We sought the pressure at which the minimum direct gap of TiSiSn2O8 (P3m1) reaches 2.98 eV, within 0.02 eV, using PBE+U calculations in SIESTA. The crystal structures used in these calculations had previously been relaxed at the PBEsol level. Runs can be carried out only at 0, 1, 2, 3 and 4 GPa, with no intermediate settings.

Starting at 0 GPa, we obtain 2.90 eV. With the first run placed at one end of the range of settings and its result too low, all remaining candidates lie on a single side. Among them, 2 GPa comes next, and it gives 3.08 eV. From a straight line through the last two points, the target should lie at roughly 0.9 GPa. The run at 1 GPa, the nearest setting available, yields 2.99 eV. With this result inside the tolerance, the search stops, having taken three runs in total.